Among 8 crystals that contain hafnium, we look for one with a band gap of 3.861 eV within 0.200 eV, calculating the band gap with r2SCAN in VASP for one candidate at a time.

For each candidate, the mean nearest-neighbour distance is already known from earlier calculations:

```
candidate          mean nearest-neighbour distance (Å)
ZrHfTiGeO8 (Pm)                                 1.8583
ZrHf2TiO8 (C222)                                2.0051
ZrHfGe2O8 (C222)                                1.9247
HfV2Si6 (C222)                                  2.5080
Y2Hf2O7 (Fd-3m)                                 2.1131
Hf5NO4 (R-3m)                                   2.2680
Hf2Zn (I4/mmm)                                  2.8900
ZrHf2NbN4 (P-6m2)                               2.2351
```

Earlier results for crystals that contain hafnium show that those with a larger mean nearest-neighbour distance mostly have a smaller band gap. This guides the choice of candidates.

1. We begin with ZrHf2NbN4, which gives 0.000 eV.
2. To bring the result up, we take a crystal with a smaller mean nearest-neighbour distance, namely ZrHfTiGeO8 at 1.8583 Å. Its result is 3.882 eV.

With this value within the tolerance, the search has found its crystal after two runs.